The question here is which of 10 crystals that contain selenium has a minimum direct gap of 0.28 eV, to within 0.03 eV. I calculated the minimum direct gap of the candidates one after another with PBEsol, using CP2K. I took the crystal structures from earlier relaxations performed with PBE.

The following table lists the mean atomic mass, already known for every candidate.

| candidate | structure | mean atomic mass (u) |
|---|---|---|
| Zr3HfSe8 | P-42m | 90.3 |
| Mn6TeSe5 | R32 | 71.0 |
| Ba2TaBiSe6 | Fm-3m | 113.8 |
| Zn8Te3Se3S2 | Pm | 75.4 |
| Na3PSe4 | P-42_1c | 52.0 |
| Sc2GeTe3Se | Imm2 | 89.2 |
| Cd5Te4Se | R3m | 115.1 |
| Mg3Hg3Se5S | Cm | 91.8 |
| Zn5Se2S3 | R3m | 58.1 |
| CuAsSe2 | R3m | 74.1 |

I chose candidates using a trend seen in earlier results for crystals that contain selenium: those with a higher mean atomic mass mostly have a smaller minimum direct gap.

1. My first calculation was for Sc2GeTe3Se, giving 0.23 eV.
2. Since the result is below the target, the next candidate was Zn8Te3Se3S2, with a lower mean atomic mass of 75.4 u. This gave 0.30 eV.

This crystal is therefore the one I was looking for.